### Mean nearest-neighbour distance of MgZnO2 (Cm) as a function of strain along [010] under uniaxial stress

At which strain along [010] under uniaxial stress does the mean nearest-neighbour distance of MgZnO2 (Cm) equal 1.9719 Å, within 0.0004 Å? PBEsol calculations in VASP 6.6.1 are used to answer this. Runs are available at -2.4, -1.2, 0, +1.2 and +2.4 % and at no intermediate or further settings.

The run at 0 % is the first and gives 1.9697 Å.
So far the result is too low. From physics, stretching a crystal usually moves its atoms apart. Accordingly, +2.4 % was run next, and it gave 1.9731 Å.
Drawing a straight line through the last two points puts the target near +1.6 %. The run at +1.2 %, the nearest available setting, gives 1.9716 Å.
This meets the target within the tolerance. The search stops here, with three runs made in total.